# A search for a target lattice parameter a of AgW (CsCl type) by adjusting the pressure

At which pressure does the lattice parameter a of AgW (CsCl type) come to 3.200 Å, within 0.001 Å? This is answered with calculations using EAM in LAMMPS 22 Jul 2025. At settings other than 0, 2, 4 and 8 GPa, no runs could be done.

We start at 4 GPa, which gives 3.192 Å. Up to this point the value was too low. It is known that pressure usually shortens the lattice parameters, so the search moved to 2 GPa and obtained 3.199 Å. The result lies close enough to 3.200 Å to count as a match, and the search stopped here.